The aim of this part is to find the strain along [001] under uniaxial stress at which the mean nearest-neighbour distance of Mg2Pb (antifluorite) reaches 2.9516 Å, to within 0.0010 Å, using PBEsol calculations in VASP. Only the settings -3, -1.5, 0, +1.5 and +3 % were available for the runs.

The first run, at 0 %, gives 2.9571 Å. It is known that stretching a crystal usually moves its atoms apart. As the current value was too high, this pointed towards −3 %, and that run returned 2.9460 Å. Drawing a straight line through the last two results, the target would be reached at about −1.5 %. The closest setting available is −1.5 %, and it gives 2.9514 Å. This value is sufficiently close to the target, and so no further runs were needed.